The question is at which strain along [001] under uniaxial stress the uniaxial stress of Si3Bi4O12 (I-43d) reaches -1.216 GPa, within 0.200 GPa. Calculations with PET-MAD-S 1.6 in UPET answer it. The set of accessible settings is limited to -1.6, -0.8, +0.8 and +1.6 %.

At +1.6 %, the first run gives 1.944 GPa. Status: the value is too high. Known relation: more stretching needs more tensile stress. Next setting: -0.8 %. Result: -1.078 GPa. This value is within the tolerance around the target of -1.216 GPa. The search is complete after two runs.